### Strain along [0001] under uniaxial stress as a control parameter for the uniaxial stress of Si4SnC5 (R3m)

The aim was to identify the strain along [0001] under uniaxial stress at which Si4SnC5 (R3m) has a uniaxial stress of −7.5 GPa, within 0.7 GPa. To this end, PBE calculations were carried out with VASP. No runs are possible at settings other than -1.6, -0.8, +0.8 and +1.6 %.

A first run at +1.6 % gave 7.2 GPa.

The value obtained so far was too high. Since more stretching needs more tensile stress, the search moved to −0.8 %, which gave −3.8 GPa.

From a straight line through the two most recent points, the target is expected at about −1.61 %. The run at −1.6 %, the nearest available setting, yielded −7.7 GPa.

Agreement within the tolerance was thereby reached after three runs, and the search was ended.